Reaching a set volume per atom in Mg3Zn5O8 (Pm) by varying the strain along [001] under uniaxial stress

Goal: find the strain along [001] under uniaxial stress at which Mg3Zn5O8 (Pm) has a volume per atom of 12.38 Å³ (±0.01 Å³). All runs used MACE-MPA-0 in MACE. Runs are only available at -1, 0, +1 and +2 %.

A first run at −1 % gives 12.27 Å³. Stretching a crystal usually gives it more volume. With the current value too low, that points to +1 %, and the run there gives 12.34 Å³. The last two runs, joined by a straight line, put the target near +2.1 %. The closest available, +2 %, gives 12.38 Å³. This is within the tolerance, and the search is done.